Out of 11 crystals that contain indium, the goal is one with a band gap of 0.8 eV, within 0.1 eV. Candidates are calculated one after another with PBEsol in ABINIT. From earlier calculations we already know the volume per atom of each candidate:

```
candidate     structure  volume per atom (Å³)
InGaZnO4            R3m                  11.7
Al2InAs2P          P3m1                  23.7
In2CdTe4            I-4                  34.4
InSb             P4/mmm                  28.0
ScInO3              R3c                  12.1
Al2InB3N6          P31m                   8.9
In2Cd      antifluorite                  26.4
KInS2              R-3m                  23.6
In4SbAsP2          Pmm2                  28.3
LiInO2         I4_1/amd                  10.9
In3SbAsP           P3m1                  29.3
```

What helps in picking candidates is that, for crystals that contain indium, earlier results mostly pair a larger volume per atom with a smaller band gap. For LiInO2, the first one tried, the band gap is 1.9 eV. We are above the target, so I chose KInS2, which has a larger volume per atom (23.6 Å³). The calculation gives 1.9 eV. That is too high, so the next candidate should have a larger volume per atom: In3SbAsP, with 29.3 Å³. It gives 0.0 eV. Fitting a straight line to the last two results gives a volume per atom of about 26.9 Å³. The remaining candidate closest to that is In2Cd (26.4 Å³), and it comes out at 0.0 eV. Too low. A smaller volume per atom should help, so Al2InAs2P is next, with a volume per atom of 23.7 Å³, and it gives 0.9 eV. So this crystal is the one, found after five runs.